The task: find, among 8 crystals that contain tellurium, a crystal whose effective hole mass is 0.293 mₑ within 0.020 mₑ. We run SCAN+rVV10 in VASP 6.6.1, one candidate at a time.

Earlier calculations give the minimum direct gap of each candidate. The table below lists them.

| candidate | minimum direct gap (eV) |
|---|---|
| TeO2 (P4_12_12) | 3.35 |
| Al3CuAs2Te2 (P-4m2) | 0.99 |
| ScSiTe3 (P-31m) | 1.17 |
| Be2TeSe (I-42d) | 2.50 |
| CdAg2SiTe4 (I-42m) | 0.49 |
| GaBiTeO6 (P312) | 2.82 |
| LiIn3Sb2Te2 (P-4m2) | 0.38 |
| CdTe (wurtzite) | 0.99 |

In earlier results for crystals that contain tellurium, the effective hole mass was mostly larger where the minimum direct gap was larger. This tells us which candidate to try next.

1. For Be2TeSe, the first candidate, the effective hole mass is 0.413 mₑ.
2. Too high, which points to a smaller minimum direct gap. ScSiTe3, at 1.17 eV, gives 0.301 mₑ.

That matches the target 0.293 mₑ within the tolerance, so this is the crystal we wanted.